The search looked for an elastic constant C11 of 170.37 GPa, within 10.00 GPa, among 8 crystals that contain tungsten. Each candidate was calculated in turn in UPET 0.3.1 at the PET-MAD-S 1.6 level. The following table lists the mean nearest-neighbour distance of every candidate, as obtained in earlier calculations.

```
candidate  structure  mean nearest-neighbour distance (Å)
WP            I4_1md                               2.4534
WMoC           I-4m2                               2.0542
TaNb2AlW4     P4/mmm                               2.7746
K2ZrWS6       P4/mmm                               2.5969
NbW3CN3         P3m1                               2.1734
Li6WSnS8       P-42m                               2.3654
Al5RhW2       P4/mmm                               2.6942
NbWSiC          P3m1                               2.3077
```

In earlier results for crystals that contain tungsten, those with a larger mean nearest-neighbour distance tended to have a lower elastic constant C11. Candidates were chosen with this in mind.

1. First, NbWSiC was taken, giving an elastic constant C11 of 375.36 GPa.
2. To bring the value down, K2ZrWS6 was calculated next, its mean nearest-neighbour distance being 2.5969 Å and thus larger. The result was 175.32 GPa.

As this crystal met the target of 170.37 GPa, it was taken as the result of the search.